### Finding the biaxial strain in the (001) plane that gives GaB2PN2 (I-4m2) a chosen minimum direct gap

At which biaxial strain in the (001) plane does the minimum direct gap of GaB2PN2 (I-4m2) reach 0.983 eV, within 0.005 eV? Calculations with LDA in VASP answer this. Runs can be made at 0, +1.2, +2.4 and +3.6 % only.

A first calculation at 0 % yields 0.883 eV.

A result that is too low at an extreme setting leaves settings on one side only. The search therefore continued with +1.2 %. This run gave 0.916 eV.

A linear estimate from the last two runs puts the target near +3.6 %. The closest setting is +3.6 %, which gives 0.983 eV.

This is close enough to the target. The search took three runs in all.